## W2Se3S (P-3m1): lattice parameter a against pressure

Task: find the pressure at which the lattice parameter a of W2Se3S (P-3m1) reaches 3.2368 Å, within 0.0008 Å. Calculations with PBE+D3(BJ) in VASP. Runs are available only at 0, 0.5, 1 and 1.5 GPa.

Initial setting 0.5 GPa, result 3.2423 Å.

The result is too high, and pressure usually shortens the lattice parameters. That points to 1.5 GPa, which was run next and gives 3.2322 Å.

From a linear fit to the last two runs, target near 1.04 GPa. Closest setting 1 GPa gives 3.2372 Å.

That meets the tolerance. No further runs needed.

The runs so far are listed below in chronological order.

```json
[
  {"pressure (GPa)": 0.5, "a (Å)": 3.2423},
  {"pressure (GPa)": 1.5, "a (Å)": 3.2322},
  {"pressure (GPa)": 1, "a (Å)": 3.2372}
]
```